Dependence of the minimum direct gap of MgZnO2 (R-3m) on strain along [0001] under uniaxial stress

The aim was to find the strain along [0001] under uniaxial stress for which the minimum direct gap of MgZnO2 (R-3m) equals 2.991 eV within 0.009 eV. All runs used PBEsol in SIESTA. Calculations are available only at the following settings: -2.25, -1.5, -0.75 and 0 %.

We began at 0 %, which yields 2.919 eV. The first run used the extreme setting and returned a value that was too low. This left settings on a single side of it, of which -1.5 % was tried next. The result was 3.008 eV. The target lies between the results at -1.5 % and 0 %, so the next run was made at -0.75 %. It gives 2.965 eV. Neither -1.5 % nor -0.75 %, although adjacent and bracketing the target of 2.991 eV, yields a result within the tolerance. The closest is obtained with -1.5 %, at 3.008 eV. A linear estimate between the two results gives about -1.20 % for the point at which the target would be met.